Which of 12 crystals of space group P3m1 that contain sulfur has a minimum optical phonon frequency of 29.4 cm⁻¹, within 1.0 cm⁻¹? Candidates were calculated one at a time using MACE-MPA-0 in MACE 0.3.16.

From earlier calculations, the bulk modulus was available for every candidate:

```
candidate	bulk modulus (GPa)
Cd3TeSeS	39.48
Mg4TeS3	46.83
Cd2Hg2SeS3	45.93
Mg3Cd3SeS5	51.70
In2CS	41.53
GaCuSO	81.22
Zn4TeSeS2	54.38
GaCuS2	67.10
Mg2BeSeS2	55.13
Zn6TeSe2S3	56.78
CdZnS2	57.45
Zn2HgSeS2	54.15
```

Previous results for crystals of space group P3m1 that contain sulfur had shown that a higher bulk modulus was mostly accompanied by a higher minimum optical phonon frequency, and the next pick was based on this.

The first candidate was GaCuS2, with a minimum optical phonon frequency of 67.0 cm⁻¹. The value was above the target. Cd3TeSeS followed, with a lower bulk modulus of 39.48 GPa, and yielded 29.9 cm⁻¹. The result met the target of 29.4 cm⁻¹ within the tolerance, so this was the crystal being sought.